How the pressure can bring RbPbI2Br (Pmmm) to a wanted density

This part of the report searches for the pressure that gives RbPbI2Br (Pmmm) a density of 5.342 g/cm³, within 0.060 g/cm³, based on calculations with r2SCAN in VASP. Only the settings 0, 1.5, 3 and 6 GPa were available for the runs.

A first run was made at 0 GPa and gave 4.613 g/cm³.

It is known that pressure raises the density. As the current value was too low, this pointed towards 3 GPa, and that run returned 5.311 g/cm³. This is close enough to the target of 5.342 g/cm³, so the search ended after two runs.